Setting the lattice parameter b of TaNbO5 (C2/m) by pressure

We need the pressure that brings the lattice parameter b of TaNbO5 (C2/m) to 7.701 Å, within 0.003 Å. Runs are made with r2SCAN in VASP. Results can be obtained only for 0, 2, 4 and 6 GPa.

At 0 GPa, the first calculation gives 7.720 Å. It is known that pressure usually shortens the lattice parameters. The value is too high, so 2 GPa is the next setting. It gives 7.702 Å. Result accepted: 2 GPa, with 7.702 Å. Total: two runs.